## The minimum optical phonon frequency across crystals that contain nickel and the choice of a candidate

We search 13 crystals that contain nickel for a crystal with a minimum optical phonon frequency of 195.20 cm⁻¹, accepting deviations up to 4.00 cm⁻¹. Each candidate is calculated separately with r2SCAN in the unnamed code.

The following table lists the volume per atom of each candidate, as known from earlier calculations.

| candidate | structure | volume per atom (Å³) |
|---|---|---|
| CoNiO2 | R-3m | 9.4 |
| CoNiSi4 | P4/mmm | 12.6 |
| Al3CoNiRu | P4mm | 12.2 |
| InNiSn | I4/mmm | 19.4 |
| TaAl2Ni | Heusler | 14.4 |
| Hf2Ni | I4/mcm | 17.7 |
| NiCuO2 | R-3m | 10.3 |
| NiPt3 | Cu3Au type | 14.3 |
| Fe2NiSn | F-43m | 13.4 |
| NiAuO2 | R-3m | 11.4 |
| Ni2AuSn | Heusler | 14.4 |
| NiAgO2 | R-3m | 11.3 |
| LiNiCu2 | P4/mmm | 11.1 |

For crystals that contain nickel, earlier results indicate that a larger volume per atom mostly comes with a lower minimum optical phonon frequency, so the next candidate is picked accordingly. For NiCuO2, with which the search opens, the result is 147.64 cm⁻¹. This is too low, so the next candidate should have a smaller volume per atom. We choose CoNiO2, whose volume per atom is 9.4 Å³, and obtain 195.82 cm⁻¹. Since the value falls inside the tolerance, the search ends here with this crystal as the one sought.